## Searching crystals of space group C222 for a chosen band gap

Among 10 crystals of space group C222, we look for one with a band gap of 4.5 eV, within 0.2 eV. We calculate candidates one by one with HSE06 in the unnamed plane-wave code. All structures here are relaxed beforehand with PBEsol. For each candidate, the table gives the known mean atomic mass.

\begin{tabular}{lr}
\hline
candidate & mean atomic mass (u) \\
\hline
HfTiTa2O8 & 59.69 \\
Hf2TiO6 & 55.65 \\
W2MoSi6 & 70.24 \\
TiSi2O6 & 22.23 \\
Mn2TeSe & 79.11 \\
ZrHfTi2O8 & 41.12 \\
Al2Ga4As5P & 61.54 \\
ZrHfNb2O8 & 48.63 \\
ZrTiGe2O8 & 34.36 \\
TiC2O6 & 18.65 \\
\hline
\end{tabular}

Among crystals of space group C222, a higher mean atomic mass mostly goes with a smaller band gap, according to earlier results. This guides our next pick.

Our first choice, W2MoSi6, yields 0.3 eV.

That is too low, so we turn to a crystal with a lower mean atomic mass: ZrTiGe2O8, with 34.36 u. It gives 4.6 eV.

With this crystal the search is complete after two runs, since it is the one we are looking for.